Calculations with PBEsol in VASP 6.6.1 were made, one candidate at a time, to find which of 9 crystals that contain magnesium had an effective electron mass of 0.460 mₑ within 0.020 mₑ. Each candidate's band gap, known from previous calculations, is shown in the table below.

| candidate | structure | band gap (eV) |
|---|---|---|
| CaMg2S3 | P-3m1 | 2.65 |
| MgCd4Se4S | Imm2 | 0.83 |
| Mg2H3F | Imma | 4.10 |
| MgZnCd2O4 | Pm | 0.49 |
| Mg4TeSe3 | R3m | 1.47 |
| Ca2MgP2H4O10 | P-1 | 5.53 |
| Mg5Cd3S8 | P-4 | 2.36 |
| MgSi2SnN4 | Cm | 0.82 |
| RbLiMgF4 | P4/mmm | 5.53 |

The choice was guided by earlier results for crystals that contain magnesium, in which a larger band gap mostly went with a larger effective electron mass.

1. The calculation for Mg4TeSe3, taken first, gave 0.184 mₑ.
2. This was too low, so a crystal with a larger band gap came next: Mg2H3F, whose band gap was 4.10 eV. It gave 0.553 mₑ.
3. Since the value exceeded the target, CaMg2S3, with its smaller band gap of 2.65 eV, was taken next, giving 0.465 mₑ.

The crystal sought had been found, after three runs.